Adjusting the pressure to set the lattice parameter c of GaAs (wurtzite)

The question here is at which pressure the lattice parameter c of GaAs (wurtzite) reaches 6.6969 Å, within 0.0040 Å. We answer it with GFN1-xTB calculations in tblite. The choice is limited to 0, 0.5, 1 and 2 GPa. Runs at other settings are not possible.

Our starting point is 0 GPa, which gives 6.7151 Å. The result so far is too high, and pressure usually shortens the lattice parameters. On that basis the search continues with 1 GPa, which returns 6.6767 Å. A linear estimate from the last two runs puts the target near 0.47 GPa. We run at 0.5 GPa, the closest setting available, and get 6.6961 Å. This meets the target of 6.6969 Å within the tolerance, so no further runs are needed.

The following table gathers the runs described so far, in the sequence in which they were made.

| pressure (GPa) | c (Å) |
|---|---|
| 0 | 6.7151 |
| 1 | 6.6767 |
| 0.5 | 6.6961 |